**Reaching a target volume per atom for TaTe2 (C2/m) by varying the biaxial strain in the (001) plane**

This section asks which biaxial strain in the (001) plane gives TaTe2 (C2/m) a volume per atom of 25.75 Å³, within 0.03 Å³. Each run is a rev-vdW-DF2 calculation in VASP. Runs are only possible at the following settings: -1.5, -1, -0.5 and 0 %.

The first run, at 0 %, gives 26.37 Å³.

It is well established that stretching a crystal usually gives it more volume. With the current value too high, the sensible next choice is -0.5 %, and it yields 26.16 Å³.

A linear estimate from the last two results puts the target near -1.48 %. We therefore run at -1.5 %, the closest available setting, and obtain 25.74 Å³.

Since this lies within the tolerance, no further runs are needed.

The following table brings together each of the runs described above, kept in their original order.

| strain (%) | volume per atom (Å³) |
|---|---|
| 0 | 26.37 |
| -0.5 | 26.16 |
| -1.5 | 25.74 |